For TiNbAl2Co4 (Pmm2), which strain along [001] under uniaxial stress gives a uniaxial stress of 1.232 GPa, within 0.300 GPa? We answer this with calculations in VASP, using PBEsol. Runs are possible at -2, -1, +1 and +2 % and at no other settings.

Starting at −1 %, we obtain −1.208 GPa. So far the result is too low. Given that more stretching needs more tensile stress, the setting on the side indicated is +2 %, and it yields 2.636 GPa.

The last two points, joined by a straight line, reach the target at about +0.9 %. The closest available setting, +1 %, gives 1.291 GPa. The value lies inside the tolerance, so the search finishes with three runs.